## Finding the pressure that gives HfNiSi (half-Heusler) a chosen mean nearest-neighbour distance

We look for the pressure at which the mean nearest-neighbour distance of HfNiSi (half-Heusler) reaches 2.484 Å within 0.002 Å, and answer this with PBE calculations in CP2K 2026.2. Calculations are possible at 0, 2, 4 and 8 GPa and at no intermediate or further settings.

We start at 0 GPa and obtain 2.503 Å. The value so far is too high. Since pressure usually brings the atoms closer together, the next run moves to 4 GPa, which gives 2.483 Å.

The result meets the target within the tolerance, and the search stops after two runs. The runs, interpolated, give about 3.80 GPa for exactly 2.484 Å.